### Searching crystals that contain magnesium for a wanted formation energy

We look among 13 crystals that contain magnesium for one with a formation energy of -0.464 eV/atom, within 0.100 eV/atom. Each candidate is calculated separately with MACE-MPA-0+D3(BJ) in MACE.

From earlier calculations we have the following values of volume per atom for the candidates.

| candidate | structure | volume per atom (Å³) |
|---|---|---|
| MgHfTiO5 | Amm2 | 12.4 |
| MgZnH4O4 | C2/m | 8.1 |
| CaMgPBr | R3m | 23.8 |
| Mg5CdO6 | Cm | 12.5 |
| MgAlInO4 | R3m | 11.3 |
| MgZnCd2Te4 | Cm | 33.0 |
| Mg2Cd6Te3Se4S | Cm | 30.1 |
| MgSc3HfIn3O12 | C2 | 14.5 |
| Mg2TeSe | P3m1 | 29.5 |
| Mg3ZnSi4As8 | P1 | 23.0 |
| Mg2Zn3O5 | C2/m | 9.7 |
| Mg4NbAlO8 | I-4 | 12.8 |
| Ca3MgSi2 | Pn-3m | 27.1 |

Earlier results for crystals that contain magnesium show that those with a larger volume per atom mostly have a higher formation energy. We use this to decide which candidate to try next. For Mg2Zn3O5, the first crystal we calculate, the formation energy is -2.085 eV/atom. As the value falls short of the target, the next candidate is chosen with a larger volume per atom. This is CaMgPBr (23.8 Å³), which yields -1.417 eV/atom. With the value too low, the next choice is MgZnCd2Te4, which has a larger volume per atom of 33.0 Å³ and gives -0.461 eV/atom. This is the crystal that meets the target of -0.464 eV/atom, so the search is complete.